Which of 12 crystals of space group Cmmm has a volume per atom of 12.11 Å³, within 0.70 Å³? The volume per atom is calculated with LDA in the unnamed plane-wave code, one candidate at a time.

The table below lists the mean atomic mass of every candidate, known beforehand.

| candidate | mean atomic mass (u) |
|---|---|
| Fe2NiPt | 91 |
| Ta2O5 | 63 |
| NbInO4 | 45 |
| TiNbO4 | 34 |
| ZrGe3O8 | 36 |
| CoPdIr2Si8 | 65 |
| NbSbTe4 | 121 |
| MgGa2As2 | 63 |
| TiTaSi2 | 71 |
| Ga2CdAs2 | 80 |
| Pb3TeS2 | 136 |
| ZrTiO4 | 34 |

Earlier results hold a useful trend for crystals of space group Cmmm. Their volumes per atom mostly rise with their mean atomic masses, so a higher mean atomic mass points to a larger volume per atom, and this guides the choice.

Starting with CoPdIr2Si8, the volume per atom comes out as 14.37 Å³. This is too high, so the next candidate has a lower mean atomic mass: Ta2O5, at 63 u. It gives 13.49 Å³. Too high, so we move to a lower mean atomic mass. For NbInO4, with 45 u, the result is 12.00 Å³. The match is within the tolerance, so the search over crystals is complete.